We determine the share of B replaced by Ga at which the formation energy of InB2N3 (P6_3/mcm) reaches −0.028 eV/atom, within 0.030 eV/atom, using rev-vdW-DF2 calculations in Quantum ESPRESSO. Calculations are available only at 0, 25, 50, 75 and 100 %.

At 0 %, the first calculation yields −0.565 eV/atom. Starting from an extreme setting, the first run fell short of the target. With one side of the range excluded, 25 % was chosen next and gave −0.312 eV/atom.

Drawing a straight line through the last two results gives about 53 % for the target. At 50 %, the nearest setting available, the result is −0.267 eV/atom. The last step moved in the right direction but not far enough, so the next run is at 75 %, further on. It gives −0.028 eV/atom. The result meets the target of −0.028 eV/atom within the tolerance, ending the search after four runs.